# A search among crystals of space group R-3m that contain nitrogen for a given effective electron mass

To identify which of 11 crystals of space group R-3m that contain nitrogen has an effective electron mass of 0.11 mₑ, within 0.02 mₑ, candidates are calculated singly with LAK in VASP. For each candidate, the minimum direct gap from previous calculations is given in the table below.

```
candidate	minimum direct gap (eV)
Sc2Al2InN5	2.92
Y6ScInN8	1.47
Li4BrN	2.64
Sc2InB2N5	1.50
Y2Sc2InN5	1.85
GaIn3N4	0.94
YGaN2	2.49
In3BN4	0.86
AlIn3N4	1.48
Sc2Ga2InN5	2.79
Li4IN	2.53
```

In earlier results for crystals of space group R-3m that contain nitrogen, the effective electron mass is mostly larger when the minimum direct gap is larger. This relation is used to select the next candidate.

The search starts with Sc2Ga2InN5, which gives 0.51 mₑ.

With the result too high, the search turns to a smaller minimum direct gap. In3BN4, with 0.86 eV, gives 0.11 mₑ.

At 0.11 mₑ, the result for In3BN4 meets the target. In total, two runs were made.